Using HSE06@PBE in GPAW 26.7.0, we searched for the strain along [0001] under uniaxial stress at which BaSrBrN (R3m) has a band gap of 2.63 eV, within 0.01 eV. All structures were first relaxed with PBEsol. Only -1.2, 0, +1.2 and +2.4 % are available as settings for the runs.

Starting at 0 %, we obtain 2.58 eV.

This is too low. To find the direction, we made a second run at -1.2 %, which gives 2.53 eV.

A straight line through the last two runs reaches the target at about +1.2 %. The nearest available setting is +1.2 %, which gives 2.63 eV.

The search stops here, since the result matches 2.63 eV within the tolerance.

The following table gives every run, in the order in which it was carried out.

```
strain (%)	band gap (eV)
0	2.58
-1.2	2.53
1.2	2.63
```